This section searches 13 crystals of space group I-4m2 that contain selenium for one with a maximum zone-centre phonon frequency without LO shift of 154.38 cm⁻¹, within 10.00 cm⁻¹, calculating one candidate at a time with PBE in VASP. From earlier calculations, the bulk modulus of every candidate is already known, as listed below.

| candidate | bulk modulus (GPa) |
|---|---|
| Mg5Te2SeS2 | 43.6 |
| Cd3Hg2Te4Se | 36.4 |
| Zn5TeSe2S2 | 58.6 |
| Be2HgTe2Se | 52.2 |
| MgZn2SeS2 | 61.4 |
| Cd2HgSe2S | 46.8 |
| Mg3Se2S | 48.6 |
| Zn2HgTe2Se | 43.6 |
| Cd2HgTe2Se | 37.8 |
| Hg5Te3Se2 | 37.0 |
| Be4CdSe5 | 67.8 |
| Hg5Se3S2 | 45.3 |
| Zn5Te2SeS2 | 54.9 |

For crystals of space group I-4m2 that contain selenium, earlier results point to a trend: a higher bulk modulus mostly comes with a higher maximum zone-centre phonon frequency without LO shift. The choice of candidates follows it. The first candidate is MgZn2SeS2, with a maximum zone-centre phonon frequency without LO shift of 350.62 cm⁻¹. With the value above the target, Hg5Se3S2 is tried next for its lower bulk modulus of 45.3 GPa. The result is 225.63 cm⁻¹. This is too high, so a crystal with a lower bulk modulus comes next: Cd2HgTe2Se, whose bulk modulus is 37.8 GPa. It gives 153.32 cm⁻¹. The target of 154.38 cm⁻¹ is met within the tolerance by this crystal, and no further candidates are needed.